For MoSe2 (P6_3/mmc), we are looking for the biaxial strain in the (0001) plane that gives a band gap of 1.106 eV within 0.004 eV. Each run is an HSE06@PBE calculation in GPAW 26.7.0. All geometries come from an earlier relaxation with PBE+D3(BJ). The available settings are -3, -1.5, 0, +1.5 and +3 %, and nothing in between can be run.

Starting from 0 %, we get 1.150 eV. Since the value is too high and one run can't show the direction, we checked -1.5 % as well, which gives 1.196 eV. A straight line through the last two runs reaches the target at about +1.4 %. The nearest setting we can use is +1.5 %, which gives 1.116 eV. The value moved toward the target but fell short, so the next run is further along, at +3 %, giving 1.106 eV. This is close enough to the target of 1.106 eV, and we stop after four runs.